Among 13 crystals of space group I-4, which one has a band gap of 0.753 eV to within 0.100 eV? We calculate the band gap with r2SCAN in VASP, taking one candidate at a time.

Earlier calculations provide the mean nearest-neighbour distance of every candidate. These values are collected in the following table.

| candidate | mean nearest-neighbour distance (Å) |
|---|---|
| Mg4HgTe5 | 2.7988 |
| AlAgSnTe4 | 2.6848 |
| CdCuAgSiTe4 | 2.6197 |
| WPb2TeO8 | 1.9487 |
| AlGaAg2S4 | 2.3362 |
| YAlGa2N4 | 1.9697 |
| MgHgPb2As4 | 2.6512 |
| Si9C | 2.1341 |
| ZnAlGaS4 | 2.2759 |
| ZnCdPb2As4 | 2.5594 |
| AlAg2BS4 | 2.1354 |
| ScBiO4 | 1.9741 |
| Al2CuAuSe4 | 2.4297 |

The search is guided by a trend seen in earlier results for crystals of space group I-4, namely that those with a larger mean nearest-neighbour distance mostly have a smaller band gap. We begin with WPb2TeO8, whose band gap comes out at 2.945 eV. We are above the target, so a crystal with a larger mean nearest-neighbour distance comes next. For ZnCdPb2As4, with 2.5594 Å, the value is 0.000 eV. A straight line through the last two results puts the target at a mean nearest-neighbour distance of about 2.4033 Å. Of the candidates left, Al2CuAuSe4 comes nearest, at 2.4297 Å, and it gives 1.061 eV. Here the search stops with no hit. The rule behind the search, applied to the results gathered so far, calls for a mean nearest-neighbour distance between 2.4297 Å and 2.5594 Å. No candidate left untried lies between these bounds. The best result obtained is still that of Al2CuAuSe4, which gave 1.061 eV.